### Effect of biaxial strain in the (100) plane on the volume per atom of Zr2Ti2NbN5 (Immm)

At which biaxial strain in the (100) plane does the volume per atom of Zr2Ti2NbN5 (Immm) reach 10.7 Å³, within 0.1 Å³? Calculations with r2SCAN in VASP answer this question. For this search, the permitted settings are -1.5, 0, +1.5 and +3 % and no others.

At 0 %, the first run gives 10.9 Å³.
It is known that stretching a crystal usually gives it more volume. As the current value is too high, the next setting is -1.5 %, and it gives 10.7 Å³.
With this, the search is complete after two runs.